To find, among 11 crystals of space group I-4, the one with a mean nearest-neighbour distance of 2.43 Å, within 0.03 Å, I calculated the candidates one by one using PBEsol in the unnamed plane-wave code.

The mean atomic mass was known beforehand for all candidates, and I have listed it in the table below.

```
candidate   mean atomic mass (u)
Zr2GeSnO8                  41.81
MgGa2GeN4                  36.55
YV2GaO8                    32.38
In2AgAuS4                  82.84
ZnCu2PbS4                  65.99
LiIn2CuTe4                101.32
CaMgAlAgS4                 40.93
ZnGePbSe4                  94.44
In2CdTe4                  121.78
Al2CdSe4                   68.89
Zr5HfN8                    53.33
```

In earlier results for crystals of space group I-4, the ones with a higher mean atomic mass mostly have a larger mean nearest-neighbour distance too, so I picked candidates with that in mind.

My first choice was ZnGePbSe4, and its mean nearest-neighbour distance turned out to be 2.48 Å. Being too high, the result pointed to a crystal with a lower mean atomic mass. That was In2AgAuS4, at 82.84 u, with a result of 2.48 Å. This was too high, which called for a lower mean atomic mass. I chose Al2CdSe4 at 68.89 u, and the result was 2.44 Å. That makes this crystal the one being looked for, and the search stops here.